Suppose we need the maximum zone-centre phonon frequency without LO shift of WMoSe4 (P-6m2) to be 346 cm⁻¹, within 1 cm⁻¹. Calculations with PET-OMAD-S+D3(BJ) in UPET 0.3.1 tell us which biaxial strain in the (0001) plane achieves this. Calculations are available only at the following settings: -1.2, 0, +1.2 and +2.4 %.

At 0 %, the first run gives 358 cm⁻¹.

The value is too high, and the direction to move is not yet known, so a second run follows at +1.2 %. It yields 352 cm⁻¹.

A straight line through the last two runs reaches the target at about +2.4 %. The nearest available setting is +2.4 %, which gives 347 cm⁻¹.

The result lies within the tolerance of the target value, so no further runs are needed.